Determination of the share of Si replaced by Ge that sets the lattice parameter a of VW2Si6 (C2/m)

For VW2Si6 (C2/m), the share of Si replaced by Ge is varied until the lattice parameter a equals 11.9826 Å within 0.0300 Å. Each run uses PBEsol in the unnamed code. The settings at which a run can be performed are 0, 33.3, 50, 83.3 and 100 %, and no intermediate values are available.

Run 1 is made at 83.3 %. Result: 12.2875 Å.

Above target. To find the direction, the next run is made at 33.3 %, which gives 12.0557 Å.

The previous step went the right way but fell short. At 0 %, further along, the result is 11.8917 Å.

No available setting meets the target. The neighbouring settings 0 % and 33.3 % give results on either side of 11.9826 Å, both outside the tolerance. Closest is 33.3 %, with 12.0557 Å. Linear interpolation between the two places the target at about 18 %.